The aim is to find the biaxial strain in the (110) plane at which the volume per atom of TlClO4 (F-43m) reaches 20.17 Å³, within 0.03 Å³. This is determined from PBE calculations in VASP. Results can be obtained for 0, +0.75, +1.5 and +2.25 %, and for no setting in between or beyond.

The search begins at +0.75 %, which gives 19.81 Å³.

The value so far is too low. Since stretching a crystal usually gives it more volume, the next setting is +1.5 %, which gives 19.97 Å³.

A straight line through the last two runs reaches the target at about +2.44 %. The nearest available setting is +2.25 %, which gives 20.15 Å³.

This meets the target within the tolerance. The search ends after three runs.